Finding a crystal of a chosen bulk modulus among crystals that contain titanium

Sought: which of 11 crystals that contain titanium has a bulk modulus of 190.50 GPa, within 7.00 GPa. The bulk modulus is calculated with PET-OMat-S in UPET 0.3.1, one candidate at a time.

The candidates and their formation energy, taken from earlier calculations:

```
candidate          formation energy (eV/atom)
Ti4Al2BiSb (Pmm2)                     -0.1832
Ti3Mo2C2N3 (R3m)                      -0.8812
TiWSi2 (Pmc2_1)                       -0.3931
TiMn2Mo (Heusler)                     -0.2334
TiNiGe2 (Pmn2_1)                      -0.3235
Ti4GeSn2C (Pm)                        -0.0665
TiGe3C4 (P3m1)                         0.2748
TiPdSi2 (Pmc2_1)                      -0.4899
TiSi4C5 (R3m)                         -0.1851
TiCrN (Cmmm)                          -0.8993
TiMoN2 (R-3m)                         -0.9810
```

Among crystals that contain titanium, a higher formation energy has mostly gone with a lower bulk modulus in earlier results. The choice is guided by this.

1. First candidate: TiMoN2. Result: 313.41 GPa.
2. The result is too high, so a crystal with a higher formation energy is taken next: TiWSi2, with -0.3931 eV/atom. It gives 187.66 GPa.

The crystal sought has been found.